We seek the biaxial strain in the (0001) plane at which the strain normal to the plane of WSnTe4 (P-6m2) reaches 0.7 % within 0.2 %, using calculations with rev-vdW-DF2 in Quantum ESPRESSO 7.5. Computations were restricted to -3, -1.5, +1.5 and +3 %.

Starting at +3 %, the result is -1.3 %. -1.5 % is chosen next because the value is too low and a crystal that is stretched in a plane usually gets thinner across it. It gives 0.7 %. The result matches the target of 0.7 % within tolerance, and no further runs are needed.